### Fermi velocity among crystals of space group Pmm2 that contain palladium

For 9 crystals of space group Pmm2 that contain palladium, the Fermi velocity is calculated successively with PBE in VASP 6.6.1 until one is found with a value of 2.740 ×10⁵ m/s, within 0.200 ×10⁵ m/s.

Earlier calculations provide the volume per atom of each candidate, as listed in the following table.

```
candidate  volume per atom (Å³)
Pd2SiGe                   16.88
CoNiPd2                   13.30
MnCoNiPd                  12.82
FeCoPd2                   13.62
CoPdSiGe                  13.70
MnCoCuPd                  13.18
NiPdGe2                   14.86
MnCoPdPt                  13.95
InAuPdPt                  17.23
```

In crystals of space group Pmm2 that contain palladium, a larger volume per atom has usually been associated with a higher Fermi velocity. This observation, limited to crystals of space group Pmm2 that contain palladium, guides the order in which candidates are examined. For InAuPdPt, the first candidate, the Fermi velocity is found to be 8.303 ×10⁵ m/s. The value lies above the target. The next candidate is therefore MnCoNiPd, with a smaller volume per atom of 12.82 Å³, and its calculation yields 2.933 ×10⁵ m/s. With this value the search is complete, as this crystal meets the requirement.